## Selecting from crystals of space group P-3m1 a crystal with a required maximum zone-centre phonon frequency without LO shift

Out of 11 crystals of space group P-3m1, I looked for one with a maximum zone-centre phonon frequency without LO shift of 210 cm⁻¹, within 40 cm⁻¹. Each candidate was calculated in turn using PBEsol in GPAW. The mean nearest-neighbour distance of each candidate is already known from earlier calculations and is listed in the table below.

\begin{tabular}{lr}
\hline
candidate & mean nearest-neighbour distance (Å) \\
\hline
Na3LiS4 & 2.4910 \\
SiC2 & 1.6306 \\
Ge3C & 2.1031 \\
Rb4PdPtC4 & 2.1520 \\
MnZnTe2 & 2.8188 \\
CaCu2Te2 & 2.7056 \\
GeSn2Te2Se & 2.9697 \\
SrCd2P2 & 2.7072 \\
Ge3Se2S & 2.7279 \\
BaCd2P2 & 2.7524 \\
KAgI2 & 3.1421 \\
\hline
\end{tabular}

Among crystals of space group P-3m1, previous results show that the maximum zone-centre phonon frequency without LO shift is mostly lower where the mean nearest-neighbour distance is larger, so the choice was guided by the mean nearest-neighbour distance.

I began with Ge3C, which gives 900 cm⁻¹. Since the result is too high, I moved to CaCu2Te2, whose mean nearest-neighbour distance is larger at 2.7056 Å, and this gives 193 cm⁻¹. Since this is within the tolerance, the search ended here with the crystal that was being looked for, having needed two runs.